# Tuning the volume per atom of Rh (fcc) by share of Rh replaced by Co

For Rh (fcc), the question was at which share of Rh replaced by Co its volume per atom would equal 11.53 Å³, to within 0.20 Å³. Runs with SevenNet-0 in SevenNet were made to answer it. The calculations were restricted to the settings 0, 25, 50, 75 and 100 %, and no other values were accessible.

The search began at 0 %, which gave 14.26 Å³. Since the first run was at the limit of the range and gave too high a value, every remaining candidate lay on one side of it. The following run used 25 % and returned 13.40 Å³. A linear estimate from the last two runs put the target at about 79 %, so the next run was made at the nearest available setting, 75 %. It gave 11.60 Å³. This met the target: at 75 %, the result was 11.60 Å³.

The complete sequence of runs is summarised in the table that follows.

```
share replaced (%)  volume per atom (Å³)
0                                  14.26
25                                 13.40
75                                 11.60
```